For NiAgAsBr (R3m), we look for the pressure at which the lattice parameter a equals 3.46 Å to within 0.01 Å. Each run uses PBE in VASP 6.6.1. Runs are possible only at 0, 1.5, 3, 4.5 and 6 GPa, so the answer is limited to these settings.

The first run, at 0 GPa, gives 3.58 Å.

The value so far is too high. Since pressure usually shortens the lattice parameters, the next run moves to 3 GPa. It gives 3.49 Å.

A straight line through the last two runs reaches the target at about 4.0 GPa. The nearest available setting is 4.5 GPa, which gives 3.46 Å.

That meets the target of 3.46 Å within the tolerance. The search ends after three runs.